Finding the share of Ge replaced by Se at which GeO2 (rutile) reaches a target lattice parameter c

To locate the share of Ge replaced by Se at which GeO2 (rutile) attains a lattice parameter c of 2.957 Å within 0.004 Å, we performed PBEsol calculations in the unnamed code at several settings. Runs are available at 0, 6.25, 12.5 and 25 % and at no other setting.

At 12.5 %, the starting point of the search, the result is 2.920 Å.

This value is too low, and since a single run does not show which way to go, a second run is made at 25 %. It gives 2.959 Å. After two runs, the setting 25 % gives 2.959 Å and so meets the target of 2.957 Å.